# Selection of a crystal by density of states near the Fermi level from crystals of space group Cm that contain carbon

Which of 14 crystals of space group Cm that contain carbon has a density of states near the Fermi level of 0.368 states/eV per atom, within 0.020 states/eV per atom? The density of states near the Fermi level is calculated with LDA in GPAW, one candidate at a time. All calculations start from structures relaxed earlier with r2SCAN.

Known beforehand for all candidates is the mean atomic mass, given here:

```
candidate	mean atomic mass (u)
Si3GeSnC3	39
Si5C3	22
TaW3C2N2	98
Ta3NbCN3	86
Si3Ge5C2	47
TaMo3CN	82
VW3MoC4N	76
Si3Pb5C2	114
Zr2HfMoC2N2	64
Sn5C3	79
Si3Ge4C	48
SiSn3C2	68
HfTa2NbC4	85
W4MoC5	89
```

For crystals of space group Cm that contain carbon, earlier results link a higher mean atomic mass to a higher density of states near the Fermi level in most cases. Candidates are chosen with this in mind.

1. First, Sn5C3 is calculated. Result: 0.242 states/eV per atom.
2. The result falls short of the target. Next comes W4MoC5, whose mean atomic mass is higher at 89 u. Result: 0.167 states/eV per atom.
3. The result for W4MoC5 moved away from the target, against the rule of thumb. The mean atomic mass alone does not decide the outcome. The search continues. Since the value is below the target, the search moves to a higher mean atomic mass. Si3Pb5C2, at 114 u, yields 0.380 states/eV per atom.

The search ends with this crystal.